# CoAg (P3m1): which biaxial strain in the (0001) plane gave the mean nearest-neighbour distance we were after

The question was at which biaxial strain in the (0001) plane the mean nearest-neighbour distance of CoAg (P3m1) would reach 2.5623 Å, within 0.0010 Å, and we answered it with SevenNet-l3i5 calculations in SevenNet. Only the settings -1.5, -1, -0.5 and 0 % are admissible for the calculations.

We opened with a run at 0 %. It returned 2.5827 Å.

Since stretching a crystal usually moves its atoms apart, and our value was too high, we went to -0.5 % next. It came out at 2.5760 Å.

A straight line through the last two runs reached the target at about -1.52 %. The nearest setting available was -1.5 %, and it gave 2.5627 Å.

This result was close enough to the target of 2.5623 Å, and the search ended after three runs.